# A screen of crystals of space group P2_1 by minimum direct gap

The question addressed here is which of 9 crystals of space group P2_1 reaches a minimum direct gap of 2.196 eV, allowing a deviation of 0.080 eV. Candidates were calculated singly with PBE in SIESTA 5.4.2. The volume per atom of each candidate is known from earlier calculations and is listed in the table below.

| candidate | volume per atom (Å³) |
|---|---|
| YTaO4 | 12.2 |
| AlGaO3 | 14.1 |
| AlGaInN3 | 12.7 |
| SiCO4 | 10.7 |
| AlInAsN3 | 13.7 |
| ZnCd3Se4 | 27.8 |
| AlInBN3 | 10.2 |
| YAlInN3 | 14.7 |
| ScAlInN3 | 13.6 |

Earlier results for crystals of space group P2_1 show that those with a larger volume per atom mostly have a smaller minimum direct gap. This tendency guides the choice of the next candidate.

Starting with YTaO4, the result is 3.264 eV.

As the result exceeds the target, the search moves to a larger volume per atom. The next candidate, YAlInN3 (14.7 Å³), yields 2.183 eV.

This crystal meets the target within the tolerance and is the one sought.